At what biaxial strain in the (0001) plane does the density of AlIn3O6 (R3) come to 6.43 g/cm³, within a tolerance of 0.01 g/cm³? This is settled by calculations at the PBE level in VASP. Calculations are, however, available only at -1.6, -0.8, 0, +0.8 and +1.6 %, so the answer must be drawn from these settings alone.

We begin at 0 %, which gives 6.48 g/cm³. +1.6 % is the setting taken next. The reasoning is straightforward: the value is at present too high, and stretching a crystal usually lowers its density. At +1.6 % the calculation gives 6.37 g/cm³. Taking the last two results to lie on a straight line gives an estimate of about +0.73 %, and the run is made at the nearest available setting, +0.8 %. It gives 6.43 g/cm³. The result lies within the tolerance, so no further runs are needed.